The target is an ionisation energy of 5.109 eV for SnBiSbTe4 (single layer), within 0.030 eV, and the setting to be found is the biaxial strain in its plane. All runs use WC in GPAW 26.7.0. Calculations can be run only at the following settings: -3, -1.5, 0, +1.5 and +3 %.

The search begins at 0 %. The result is 5.021 eV.

The value is too low, and a single run does not indicate the direction. A second run at -1.5 % therefore follows, and it gives 4.791 eV.

That step was in the wrong direction. We turn around and run at +3 %, which gives 5.201 eV.

The straight line through the last two points crosses the target at about +2.0 %. Running at +1.5 %, the closest available setting, gives 5.129 eV.

The value falls within the tolerance of the target, which completes the search in four runs.